## Band gap across crystals that contain indium: a screening study

Which of the 11 crystals that contain indium reaches a band gap of 0.737 eV, within 0.050 eV? To answer this, PBE+D3(BJ) calculations in CP2K 2026.2 are run for one candidate at a time.

Each candidate's formation energy, known from earlier calculations, appears in the following table.

```
candidate	formation energy (eV/atom)
In2TlP3 (P3m1)	-0.0412
GaIn2As3 (P3m1)	-0.1993
MgInSe2I (P2/m)	-0.6569
InAlSb2 (I-42d)	-0.0810
Ga3InO6 (Cm)	-1.6987
Ga3InSb2P2 (Fmm2)	-0.1627
AlInO3 (P6_3/mmc)	-2.3055
In6TeSe3S2 (Cm)	-0.5034
In2CS (P3m1)	0.2040
GaInS2 (P-6m2)	-0.6272
AlGa2InSe6 (R3)	-0.5337
```

Earlier results for crystals that contain indium show that those with a higher formation energy mostly have a smaller band gap, and this guides the choice.

For AlGa2InSe6, the first candidate, the band gap comes out as 0.000 eV. Since the result is below the target, the next candidate has a lower formation energy. The choice is MgInSe2I (-0.6569 eV/atom), which gives 0.512 eV. This is too low, so a crystal with a lower formation energy is next: Ga3InO6, with -1.6987 eV/atom. It gives 1.328 eV. Here the screening comes to an end with no hit. The rule behind the search, together with the results so far, calls for a formation energy between -1.6987 eV/atom and -0.6569 eV/atom, and the list of untried candidates holds none in that range. With 0.512 eV, the value for MgInSe2I was the closest.